Task: find which of 11 crystals that contain titanium has a mean nearest-neighbour distance of 2.149 Å, within 0.020 Å. Mean nearest-neighbour distance is calculated one candidate at a time with PBE+SOC in VASP. The table gives the known mean atomic mass of every candidate.

```
candidate,mean atomic mass (u)
BaTiO3 (cubic perovskite),46.6
SrTiO3 (cubic perovskite),36.7
TiRu (CsCl type),74.5
CaTiO3 (cubic perovskite),27.2
TiB2 (P6/mmm),23.2
TiW3 (Ama2),149.8
TiAl3 (I4/mmm),32.2
TiGa3 (I4/mmm),64.3
TiIr3 (I4/mmm),156.1
TiRh3 (Cu3Au type),89.1
PbTiO3 (cubic perovskite),60.6
```

Earlier results for crystals that contain titanium show that those with a higher mean atomic mass mostly have a larger mean nearest-neighbour distance. This guides the choice of the next candidate. The first candidate is TiW3, with a mean nearest-neighbour distance of 2.597 Å. TiRh3 follows, chosen for its lower mean atomic mass of 89.1 u. Result: 2.719 Å. TiRh3 does not follow the rule of thumb. Its result moved away from the target, so mean atomic mass alone does not decide. To bring the value down, TiB2 (mean atomic mass 23.2 u, so lower) is tried: 1.961 Å. A straight-line estimate gives a mean atomic mass of about 39.5 u. Of the remaining candidates, SrTiO3 at 36.7 u is nearest. Result: 2.135 Å. This is close enough to 2.149 Å. The crystal sought has been found after four runs.